**Which of the arsenic-doped crystals has the gap between filled and empty levels we need**

Here is the search for a gap between filled and empty levels of 0.311 eV, within 0.040 eV, among 8 arsenic-doped crystals. The gap between filled and empty levels was calculated for one candidate at a time, with PBEsol in VASP. For each candidate, the distance to the site's neighbours is known from earlier work, and I've listed it below.

| candidate | crystal structure | defect | mean distance to neighbours (Å) |
|---|---|---|---|
| Mg4Te3Se | P-4m2 | As-doped, cell of 32 atoms | 2.62 |
| YTaO4 | P2/c | As-doped, cell of 24 atoms | 2.42 |
| ZrSiC2 | R3m | As-doped, cell of 28 atoms | 2.46 |
| AlSb | zinc blende | As-doped, cell of 32 atoms | 2.51 |
| TiSn3Se2S6 | Cm | As-doped, cell of 24 atoms | 2.76 |
| BaS | rock salt | As-doped, cell of 32 atoms | 3.25 |
| Sn2SeS3 | Ima2 | As-doped, cell of 24 atoms | 2.73 |
| AlGa3P4 | P-4m2 | As-doped, cell of 32 atoms | 2.42 |

Among arsenic-doped crystals, a larger distance to the site's neighbours usually goes with a smaller gap between filled and empty levels, at least in earlier results. That steered which candidates I picked.

As-doped TiSn3Se2S6 was calculated first and gave a gap between filled and empty levels of 0.000 eV. The value falls short, which calls for a smaller distance to the site's neighbours. As-doped Mg4Te3Se, with 2.62 Å, gave 0.297 eV. This crystal fits the target, so no further candidates needed checking.